HfSnSe2S2 (P3m1): solving for the pressure at a given minimum direct gap

Question: at which pressure does the minimum direct gap of HfSnSe2S2 (P3m1) reach 1.97 eV, within 0.01 eV? We answer it with calculations using G0W0@PBE in ABINIT. Structure relaxation was done separately, with PBE+D3(BJ). The available settings are 0, 1, 2 and 4 GPa. There are no runs at any other setting.

First run, at 0 GPa: 2.01 eV.

Too high at an extreme setting means the search can only move one way. The next run uses 1 GPa and returns 1.98 eV.

Inside the tolerance. The search finishes after two runs.